Which of these 10 crystals that contain copper reaches an elastic constant C12 of 87.0 GPa? A miss of up to 4.0 GPa is allowed. We compute the elastic constant C12 of one candidate after another, using PBE in GPAW.

Each candidate's formation energy is already known from earlier work. Here they are.

```
candidate             formation energy (eV/atom)
Cu2Te (antifluorite)                       0.093
CuBr (zinc blende)                        −0.320
Cu2S (antifluorite)                       −0.051
Cu4Br3Cl (Pm-3m)                          −0.165
CuSnPF (P4/mmm)                           −0.668
Al3NiCu2 (P-3m1)                          −0.352
NaCuCl2 (P4/mmm)                          −1.008
NbCu (P4/mmm)                              0.076
NbCu3S4 (P-43m)                           −0.632
ZrCu2Au (Heusler)                         −0.288
```

In crystals that contain copper, formation energy and elastic constant C12 mostly move together. Those with a higher formation energy tend to have a higher elastic constant C12. We choose with this in mind.

Start with NaCuCl2. The calculated elastic constant C12 is 29.5 GPa. A higher formation energy should bring the value up. So we try NbCu3S4, at −0.632 eV/atom. The result is 12.5 GPa. So NbCu3S4 moved us away from the target. The rule of thumb fails here, and the formation energy is not the whole story. The search goes on. A higher formation energy should bring the value up. So we try NbCu, at 0.076 eV/atom. The result is 126.5 GPa. The last two results, joined by a straight line, point to a formation energy of roughly −0.169 eV/atom. Next: Cu4Br3Cl (−0.165 eV/atom), result 47.9 GPa. Drawing a straight line through the last two results suggests a formation energy of about −0.045 eV/atom. Next is Cu2S, which comes nearest with −0.051 eV/atom. It returns 88.6 GPa. The search ends here. This crystal is the one.